## Adjusting biaxial strain in the (001) plane to reach a target mean nearest-neighbour distance in TiNi2PtSi4 (Pm)

At which biaxial strain in the (001) plane does TiNi2PtSi4 (Pm) have a mean nearest-neighbour distance of 2.367 Å, to within 0.001 Å? Calculations with PBE in the unnamed plane-wave code are used to answer this. Runs are possible only at the following settings: -0.8, 0, +0.8 and +1.6 %.

A first run at +1.6 % comes out at 2.372 Å.

Our value at this stage is too high, and stretching a crystal usually moves its atoms apart. The next setting is therefore 0 %, with a result of 2.361 Å.

Using a straight line through the two latest results gives about +0.87 %, and the run at +0.8 %, the nearest setting, gives 2.366 Å.

Here the result falls within the tolerance around the target 2.367 Å, and the search ends.